We're looking among 15 crystals of space group Cmmm for one with a volume per atom of 15.75 Å³, to within 0.70 Å³. We work through them one by one, using PET-OMat-S in UPET 0.3.1. The table below gives the mean atomic mass for all candidates, known in advance.

```
candidate,mean atomic mass (u)
La3Pb7,186.7
TiRe,117.0
Al3RhRu2,64.3
TaNbO4,56.3
CdSn2Pb3TeSe5,124.5
NbBrN,62.3
VW2MoSi8,61.6
YAl2InN4,39.2
Al3CuRu2,57.8
Ti4Si3Ge,43.5
WMoSi2Ge2,80.2
LiLa4AuO8,63.4
TiTa2Co9,78.3
Al6CuPt3Rh2,84.7
NiCu2Pt,95.2
```

Looking at earlier results for crystals of space group Cmmm, we see that a higher mean atomic mass usually comes with a larger volume per atom. That tells us where to look. We start with WMoSi2Ge2, and its volume per atom comes out at 14.47 Å³. This is too low. A crystal with a higher mean atomic mass is next. This is Al6CuPt3Rh2, with a mean atomic mass of 84.7 u. It gives 14.11 Å³. So Al6CuPt3Rh2 took us further from the target, even though mean atomic mass said otherwise. Mean atomic mass is only a rough guide, and the search continues. Since the result is below the target, we pick NiCu2Pt with its higher mean atomic mass of 95.2 u. That gives 12.67 Å³. So NiCu2Pt took us further from the target, even though mean atomic mass said otherwise. Mean atomic mass is only a rough guide, and the search continues. Since the result is below the target, we pick TiRe with its higher mean atomic mass of 117.0 u. That gives 15.30 Å³. So the search stops here: this crystal is the one, found after four runs.